We have 16 indium vacancies and want one with a defect formation energy of 3.786 eV, give or take 0.300 eV. Each candidate gets its own PET-OMat-S calculation in UPET 0.3.1.

The table below shows the outward shift of the neighbours of every candidate, taken from earlier calculations.

| candidate | crystal structure | defect | mean outward shift of neighbours (Å) |
|---|---|---|---|
| AlInO3 | R3m | In vacancy, cell of 34 atoms | 0.2 |
| ScIn2N3 | Cmc2_1 | In vacancy (site 1 of 2), cell of 23 atoms | 0.2 |
| Y3ScAl4In4N12 | P3m1 | In vacancy (site 1 of 2), cell of 23 atoms | 0.1 |
| Al4In2PN5 | P3m1 | In vacancy (4-fold site), cell of 35 atoms | 0.2 |
| Sc4In3N7 | R-3m | In vacancy (site 2 of 2), cell of 41 atoms | 0.2 |
| GaInAsP | P3m1 | In vacancy (next to 4 As), cell of 35 atoms | -0.4 |
| AlIn2Sb2As | P3m1 | In vacancy (next to 1 As and 3 Sb), +2% biaxial strain in the (0001) plane, cell of 23 atoms | -0.4 |
| GaIn3Cu4O8 | P-3m1 | In vacancy (site 2 of 2), cell of 47 atoms | 0.3 |
| In3Te4 | Fd-3m | In vacancy (4-fold site), cell of 27 atoms | -0.1 |
| Y2ScInN4 | R3m | In vacancy, cell of 31 atoms | 0.1 |
| GaInAsN | R3m | In vacancy, cell of 27 atoms | 0.4 |
| Ga2In5P7 | Imm2 | In vacancy (site 3 of 3), cell of 27 atoms | -0.5 |
| ScInO3 | R32 | In vacancy, cell of 39 atoms | 0.2 |
| Ti4In2CN | P-3m1 | In vacancy, cell of 31 atoms | 0.0 |
| LiTi2InO6 | R3 | In vacancy, cell of 39 atoms | 0.1 |
| In2Ru | Fddd | In vacancy, cell of 23 atoms | -0.1 |

Among indium vacancies, a larger outward shift of the neighbours mostly goes with a higher defect formation energy, according to earlier results. The search uses this to pick its next candidate.

The search starts with the In vacancy in Ti4In2CN. Its defect formation energy is 1.894 eV.

That is too low, so we pick a crystal with a larger outward shift of the neighbours: the In vacancy in AlInO3, with 0.2 Å. It gives 7.466 eV.

Since the value lies above the target, we choose the In vacancy in Y3ScAl4In4N12 for its smaller outward shift of the neighbours, 0.1 Å. Its result is 3.996 eV.

With 3.996 eV, the In vacancy in Y3ScAl4In4N12 hits the target of 3.786 eV. The search takes three runs.